BeSe (zinc blende): energy above the undeformed crystal as controlled by shear strain ε_xy

Using PBE in the unnamed code, the shear strain ε_xy was adjusted from run to run to bring the energy above the undeformed crystal of BeSe (zinc blende) to 2.1 meV/atom, within 0.3 meV/atom. The available settings are limited to +0.29, +0.57, +0.86, +1.14, +1.43, +1.71 and +2 %.

At +1.71 %, the starting point, the result is 4.2 meV/atom. The value so far is too high. Since the energy rises as the crystal is deformed further, the next run used +0.86 %, which gave 1.1 meV/atom. Since the results at +0.86 % and +1.71 % bracket the target, the next run is at +1.43 %, which gives 2.9 meV/atom. The runs at +0.86 % and +1.43 % enclose the target, so the next setting is +1.14 %, between them. The result is 1.9 meV/atom. As this is close enough to the target of 2.1 meV/atom, no further runs were needed.